We had 15 crystals that contain aluminium and wanted one with a minimum direct gap of 4.8 eV, give or take 0.2 eV. Each candidate took its own vdW-DF-cx calculation in SIESTA, one after the other. The structures we used had already been relaxed with r2SCAN, a different method from the one used here. The mean atomic mass of every candidate was already known and was listed as follows.

```
candidate   structure  mean atomic mass (u)
Al5InN6            Cm                 27.81
Al5AsP4          Imm2                 33.37
LuSc2AlO6       P-6m2                 38.79
Sc2AlInO6       P-6m2                 32.77
Hf2AlPt2Sb      I-42d                149.31
Sc4AlN5          Immm                 27.68
YSc2AlO6        P-6m2                 30.18
KZr2AlO6         Pmmm                 34.45
LuAl2CNO         R-3m                 45.16
Al2BN3           P3m1                 17.80
YAl3O6           C2/m                 26.58
ScAl3N4          P3m1                 22.74
ScAl2In2N5      I-4m2                 39.86
Al3SbAs2         P3m1                 58.76
Al2GaInO6          R3                 33.45
```

The choice was guided by earlier results for crystals that contain aluminium, where those with a higher mean atomic mass mostly had a smaller minimum direct gap.

We started with Al3SbAs2, which gave 0.7 eV.

It was too low, so we went for a crystal with a lower mean atomic mass. That was ScAl3N4, at 22.74 u, and it came out at 3.0 eV.

That was too low, so the next crystal had a lower mean atomic mass. It was Al2BN3, with 17.80 u, and it gave 4.7 eV.

So this crystal was the one, and the search ended.